## Searching crystals of space group Cmcm for a chosen density

Among 9 crystals of space group Cmcm, one was sought with a density of 8.58 g/cm³, within 0.20 g/cm³. The PBE calculations, run in VASP, took one candidate at a time. For each candidate, the mean atomic mass was known beforehand:

| candidate | mean atomic mass (u) |
|---|---|
| Ce | 140.1 |
| WSn | 151.3 |
| Se | 79.0 |
| TeO | 71.8 |
| PbSe | 143.1 |
| Ga2GeO5 | 36.5 |
| TiSi2 | 34.7 |
| RuAs3 | 81.5 |
| TaBi2O5 | 84.9 |

For crystals of space group Cmcm, earlier results suggested that a higher mean atomic mass usually meant a higher density, so the search followed that lead.

First came Ga2GeO5, and its density turned out to be 5.42 g/cm³. The value was too low, pointing to a higher mean atomic mass. The next candidate, RuAs3 with 81.5 u, gave 5.93 g/cm³. That was too low, so the next candidate had a higher mean atomic mass: Ce, with 140.1 u. It gave 8.75 g/cm³. With that result, the search had found its crystal after three runs.